# Setting the minimum optical phonon frequency of InAlSb2 (P-4m2) by adjusting the pressure

I want the pressure at which InAlSb2 (P-4m2) has a minimum optical phonon frequency of 45.76 cm⁻¹, to within 2.00 cm⁻¹. To find it, I run LDA calculations in CP2K. I can only carry out calculations at 0, 2, 4 and 8 GPa and at no other setting.

My first calculation is at 0 GPa, and the result is 50.09 cm⁻¹. Starting from the extreme setting gave a value that is too high, so I move inward to 2 GPa. The result is 44.49 cm⁻¹. This satisfies the tolerance, so no further run is needed.